### Biaxial strain in the (001) plane and the density of TiW4 (Fmmm)

The task for TiW4 (Fmmm) is to find the biaxial strain in the (001) plane that brings its density to 16.366 g/cm³, within 0.030 g/cm³, using PET-OMat-S calculations in UPET. Only -1.6, -0.8, 0, +0.8 and +1.6 % are available as settings for the runs.

Starting point +0.8 % yields 15.935 g/cm³. Current result is too low, and stretching a crystal usually lowers its density. That points to −0.8 %, which comes out at 16.205 g/cm³. A straight line through the last two runs reaches the target near −1.75 %. The nearest available setting is −1.6 %, which gives 16.346 g/cm³. That is within tolerance, so the search stops here.